### Searching crystals of space group I-4 for a target minimum direct gap

We search 8 crystals of space group I-4 for a minimum direct gap of 3.04 eV within 0.10 eV, running HLE17 in VASP 6.6.1 for one candidate after another. All calculations start from structures relaxed with r2SCAN.

The table below lists the known mean atomic mass for every candidate.

```
candidate  mean atomic mass (u)
GaInAg2S4                 66.07
In2CuAuS4                 77.30
Na2GaInS4                 44.85
Al2CuAuS4                 55.34
Ga2CuAuS4                 66.03
ZnCdGe2P4                 55.87
GaInAu2S4                 88.34
Li2GaInS4                 40.83
```

The choice of candidate follows a trend seen in earlier results for crystals of space group I-4: a higher mean atomic mass mostly comes with a smaller minimum direct gap.

1. The search begins with GaInAu2S4, whose minimum direct gap is 0.55 eV.
2. Since the value is too low, we choose Al2CuAuS4, whose mean atomic mass is lower at 55.34 u. The result is 2.27 eV.
3. That is too low, so a crystal with a lower mean atomic mass comes next: Na2GaInS4, with a mean atomic mass of 44.85 u. It gives 3.05 eV.

This crystal meets the target of 3.04 eV within tolerance, so the search stops.